At which biaxial strain in the (0001) plane does the density of MoTeSe (R3m) come to 7.33 g/cm³, within a tolerance of 0.01 g/cm³? To answer this, a series of MACE-MPA-0+D3(BJ) calculations was run in MACE. Calculations are available only at 0, +1, +2 and +3 %, so the answer can be given only in terms of these settings.

The first run, at 0 %, gives 7.57 g/cm³. The present value is too high. Given that stretching a crystal usually lowers its density, the appropriate step is towards +1 %, and the run at that setting returned 7.49 g/cm³. A linear estimate based on the last two runs puts the target near +3.0 %. Since the closest setting available is +3 %, the run is made there, with a result of 7.32 g/cm³. This falls within the tolerance around the target of 7.33 g/cm³, so the search closes after three runs.